From a set of 11 films that contain lanthanum, a crystal with an ionisation energy of 6.9 eV, within 0.1 eV, is to be found by successive PBE calculations with VASP. Below, the candidates are given with the band gap known from earlier calculations.

| candidate | crystal structure | film | band gap (eV) |
|---|---|---|---|
| LaAgSO(100) | P4/nmm | 4.1 Å | 1.432 |
| RbLaO2(11-20) | R-3m | 3.8 Å | 2.161 |
| LaTiTaO6(11-20) | P312 | 7.9 Å | 2.712 |
| LaLuS3(100) | P2_1/m | 20.6 Å | 2.005 |
| LaCl3(0001) | – | 9 Å, Cl at the surface | 3.648 |
| NaLaTi2O6(100) | I-42m | 8.2 Å | 2.284 |
| LaBO3(010) | P2_1/m | 7.7 Å | 3.630 |
| LaLuO3(100) | Pnma | 9.0 Å | 3.133 |
| KLaPdO3(100) | C2/m | 19.6 Å | 0.300 |
| La2SO2(11-20) | P-3m1 | 10.2 Å | 2.445 |
| LaTaSi2O8(100) | I-4m2 | 10.4 Å | 2.909 |

In previous results for films that contain lanthanum, the band gap and the ionisation energy tend to rise together, so a larger band gap is taken to indicate a higher ionisation energy when candidates are selected.

LaAgSO(100) is calculated first and gives 4.8 eV.

A larger band gap is sought next because the value is too low, and LaTaSi2O8(100), with a band gap of 2.909 eV, gives 6.9 eV.

This result is within the tolerance, so this crystal was identified as the one sought.